Using PBE+D3(BJ) in GPAW, we calculate the maximum zone-centre phonon frequency without LO shift of candidates from a set of 10 crystals of two elements, one at a time, until one lies within 5 cm⁻¹ of 434 cm⁻¹.

Here are the mean nearest-neighbour distances of the candidates, all from earlier calculations.

\begin{tabular}{lr}
\hline
candidate & mean nearest-neighbour distance (Å) \\
\hline
CuCl (zinc blende) & 2.3187 \\
Bi2Te3 (R-3m) & 3.0997 \\
SiC (rock salt) & 2.0133 \\
SnSb (rock salt) & 3.0422 \\
InSe (C2/m) & 2.6831 \\
TaSe2 (R-3m) & 2.5946 \\
MgI2 (CdI2 type) & 2.9121 \\
GaAs (wurtzite) & 2.4661 \\
ZnTe (P6\_222) & 2.6645 \\
PtAs2 (P-3m1) & 2.5316 \\
\hline
\end{tabular}

For crystals of two elements, earlier results suggest that the mean nearest-neighbour distance and the maximum zone-centre phonon frequency without LO shift move in opposite directions: a larger mean nearest-neighbour distance mostly means a lower maximum zone-centre phonon frequency without LO shift. The choice of candidate follows this rule.

For GaAs, the first crystal we try, the result is 269 cm⁻¹. Since the result is too low, the next candidate should have a smaller mean nearest-neighbour distance. We take SiC (2.0133 Å) and get 432 cm⁻¹. This is the crystal we were looking for, so the search stops here.